We look among 10 crystals of space group Pm for one with an effective electron mass of 0.158 mₑ, within 0.020 mₑ. Each candidate is calculated separately with PBEsol in the unnamed code.

The table below lists the band gap for each candidate, taken from earlier calculations.

| candidate | band gap (eV) |
|---|---|
| Al4SeS3 | 1.7 |
| BaCaTi2O6 | 2.2 |
| In4SeS3 | 0.7 |
| Ga7BP8 | 0.9 |
| La2LuAlO6 | 3.3 |
| Al2Ga3In2BP8 | 0.7 |
| Y7ScO12 | 2.7 |
| GeSn2N4 | 0.5 |
| MgZnCd2S4 | 1.6 |
| ZrHfSi4N8 | 2.2 |

For crystals of space group Pm, earlier results suggest a simple rule: a larger band gap usually means a larger effective electron mass. We let this rule steer the search.

The first calculation, for Y7ScO12, gives 0.724 mₑ. The value exceeds the target. Next is Ga7BP8, with a smaller band gap, namely 0.9 eV. The calculation gives 0.259 mₑ. Fitting a straight line to the last two results points to a band gap of about 0.5 eV. The nearest candidate left is GeSn2N4 with 0.5 eV, and we find 0.139 mₑ. The search ends here, since this is the crystal we wanted.